The search described below seeks the biaxial strain in the (001) plane at which YAlO3 (Imma) has a minimum direct gap of 4.368 eV, within 0.010 eV, with every run done with PBEsol in Quantum ESPRESSO. Runs are available at -2, -1, 0, +1 and +2 % and at no other settings, which means the setting in question can only be one of these.

A first calculation at +2 % yields 4.451 eV. With the first run placed at an extreme setting and its result too high, the remaining choices all lay on one side of it. The search therefore continued with 0 %, and the result there was 4.369 eV. The result is within the tolerance of the target, which concludes the search.